Search over number of layers for a chosen band gap of MgCl2 (R-3m)

This search determined the number of layers at which the band gap of MgCl2 (R-3m) equalled 5.43 eV within 0.02 eV, using LDA in FLEUR MaX-R8.1. The geometries used here came from an earlier relaxation with PBE+D3(BJ). Only the settings 1, 2, 3 and 4 layers were open to calculation.

The search began at 1 layer, where the calculation gave 5.82 eV.

At the outermost setting, the first run had returned a value above the target. The search continued on the one remaining side with 2 layers, which gave 5.61 eV.

Since the previous step had not gone far enough, the next run went on to 3 layers. It gave 5.44 eV.

This lay within the tolerance, and no further settings were tried.